Which of 12 crystals of space group I4/mmm that contain germanium has a formation energy of 0.351 eV/atom, within 0.040 eV/atom? We calculate the formation energy candidate by candidate with LDA in GPAW 26.7.0. The following table gives the mean nearest-neighbour distance of the candidates, as obtained in earlier calculations.

```
candidate  mean nearest-neighbour distance (Å)
MoGe2                                     2.65
SiGe2                                     2.70
VGe2                                      2.61
YRh2Ge2                                   2.55
SrAg2Ge2                                  2.68
YCu2Ge2                                   2.51
LaCu2Ge2                                  2.57
LaRh2Ge2                                  2.59
WGe2                                      2.66
SrPd2Ge2                                  2.65
CaCu2Ge2                                  2.54
BaRh2Ge2                                  2.61
```

For crystals of space group I4/mmm that contain germanium, earlier results link a larger mean nearest-neighbour distance with a higher formation energy in most cases. The next choice relies on this.

For VGe2, the first candidate, we obtain a formation energy of -0.224 eV/atom.

Since the result is too low, we go to a larger mean nearest-neighbour distance: SiGe2, at 2.70 Å, gives 0.370 eV/atom.

The result lies within the tolerance. We take this crystal as the answer and end the search.